# Finding the share of N replaced by C that gives ZrN (rock salt) the wanted density of states near the Fermi level

The goal is a density of states near the Fermi level of 0.22 states/eV per atom, within 0.01 states/eV per atom, for ZrN (rock salt). The setting to adjust is the share of N replaced by C, and each run uses AM05 in SIESTA 5.4.2. For this exercise, the available settings are limited to 0, 25, 50, 75 and 100 %.

Starting at 0 %, the result is 0.32 states/eV per atom. Since the starting setting was an extreme one and its result came out too high, the search can only move in one direction. Trying 25 % gives 0.28 states/eV per atom. Further along the same way, at 50 %, the result is 0.25 states/eV per atom. The last two runs, joined by a straight line, point to about 75 %. At 75 %, the nearest setting available, the result is 0.20 states/eV per atom. Since 0.22 states/eV per atom lies between the results for the adjacent settings 50 % and 75 %, and neither is within the tolerance, no available setting fits. The best we can report is 75 %, giving 0.20 states/eV per atom. Linear interpolation between the two suggests about 65 %.